The search described below seeks the thickness of a film with (11-20) faces at which MgCdTe2 (R3m) has a band gap of 1.68 eV, within 0.01 eV, with every run done with PBE in GPAW 26.7.0. Runs are available at 7, 9.3, 11.6 and 13.9 Å and at no other settings, which means the setting in question can only be one of these.

Starting at 7 Å, the calculation gives 1.89 eV. The first run sat at one end of the available settings, and its value came out too high. That left settings on one side only, so the search moved to 9.3 Å, which gave 1.88 eV. Since the step was in the right direction yet too small, the next setting, 11.6 Å, lies further on. It gives 1.74 eV. The last step went in the right direction but not far enough, so the next run goes further, to 13.9 Å, and gives 1.68 eV. The run at 13.9 Å, with 1.68 eV, meets the target of 1.68 eV, and the search ends after four runs.